# Minimum direct gap of Al2Ga2InP5 (I-4m2) as a function of biaxial strain in the (001) plane

The question is: what biaxial strain in the (001) plane brings the minimum direct gap of Al2Ga2InP5 (I-4m2) to 1.279 eV, to within 0.006 eV? The calculations use PBEsol in VASP. For this question, the set of allowed settings is fixed: -4.5, -3, -1.5 and 0 %.

The first setting tried is −3 %, which gives 1.314 eV.

Too high. A single run does not say which way to change the setting, so the next run is at 0 %. It gives 1.232 eV.

A linear estimate from the last two runs puts the target near −1.7 %. We use the closest available setting, −1.5 %. It gives 1.277 eV.

No further runs are needed, because this value is within the tolerance. In total, the search took three runs.